Our goal is a minimum direct gap of 2.05 eV, within 0.09 eV, and the candidates are 12 crystals that contain titanium. Each is calculated separately with optB88-vdW using CP2K. We already have the mean atomic mass for all candidates, and it is listed below.

| candidate | structure | mean atomic mass (u) |
|---|---|---|
| TiZnO3 | R-3 | 32 |
| ZrTiS4 | P-3m1 | 45 |
| Ti3GeO8 | P2/m | 29 |
| TiPtGe | half-Heusler | 105 |
| Hf2TiSe3S3 | P3m1 | 82 |
| CaTiO3 | cubic perovskite | 27 |
| HfTi3O8 | C222 | 38 |
| Ti3GeO8 | C222 | 29 |
| TiO2 | CdI2 type | 27 |
| TiO2 | P4_2/nmc | 27 |
| Hf3TiO8 | Immm | 59 |
| ZrHfTi2S8 | P2/m | 52 |

For crystals that contain titanium, earlier results suggest that the mean atomic mass and the minimum direct gap tend to move in opposite directions: a higher mean atomic mass mostly comes with a smaller minimum direct gap. This guides the choice of candidates. We start with Hf2TiSe3S3, for which the calculation gives 0.26 eV. Being below the target, the result points toward a lower mean atomic mass, so we calculate HfTi3O8 (38 u) and find 2.21 eV. A straight line through the last two results puts the target at a mean atomic mass of about 42 u. Of the candidates left, ZrTiS4 comes nearest, at 45 u, and it gives 0.41 eV. At this point the search comes to an end without finding the crystal it was after. Both the guiding rule and the earlier results indicate a mean atomic mass between 38 u and 45 u, but among the candidates not yet tried there is none whose mean atomic mass lies between these bounds. The closest of the computed values was that of HfTi3O8, namely 2.21 eV.